To find which of 9 bismuth-doped crystals has a change in volume per atom of 3.2 % within 0.1 %, calculations with PBE in VASP were carried out candidate by candidate.

The distance to the site's neighbours of each candidate, as known from earlier calculations, is listed in the following table.

| candidate | crystal structure | defect | mean distance to neighbours (Å) |
|---|---|---|---|
| Mg2SeS | P3m1 | Bi-doped, cell of 32 atoms | 2.8119 |
| SnP | P-3m1 | Bi-doped, cell of 36 atoms | 2.7661 |
| CoSi2 | fluorite | Bi-doped, cell of 24 atoms | 2.4830 |
| Mg2TeS | Cm | Bi-doped, +2.4% biaxial strain in the (11-20) plane, cell of 32 atoms | 2.8469 |
| InP | rock salt | Bi-doped, cell of 32 atoms | 2.8391 |
| Cu2ZnSnSe4 | I-42m | Bi-doped, cell of 32 atoms | 2.7867 |
| MoP | WC type | Bi-doped, cell of 36 atoms | 2.6568 |
| Ag4SeS | Amm2 | Bi-doped, cell of 24 atoms | 2.9295 |
| ZrSiC2 | P3m1 | Bi-doped, cell of 36 atoms | 2.3213 |

Earlier results for bismuth-doped crystals show that those with a larger distance to the site's neighbours mostly have a smaller change in volume per atom. This relation was used to guide the choice of candidates.

The search was begun with Bi-doped Mg2TeS, for which -1.0 % was obtained. Too low a result led to the choice of a crystal with a smaller distance to the site's neighbours, namely Bi-doped ZrSiC2 (2.3213 Å), which yielded 3.2 %. This crystal was therefore identified as the one sought, after two runs.